This part asks at which biaxial strain in the (0001) plane the minimum direct gap of ScIn3O6 (R3) comes to 2.15 eV, with a tolerance of 0.01 eV. To answer this, calculations were run with PBE in VASP 6.6.1. It should be kept in mind that runs are possible only at -0.8, 0, +0.8 and +1.6 %.

The search starts at 0 %, where the result is 2.10 eV. This is lower than the target. To see which direction helps, a second run is made at +1.6 %, with a result of 1.98 eV. A linear estimate from the last two runs gives about −0.67 %. The next run is therefore made at −0.8 %, the nearest available setting, and gives 2.15 eV. The result is within the tolerance, so the search is complete after three runs.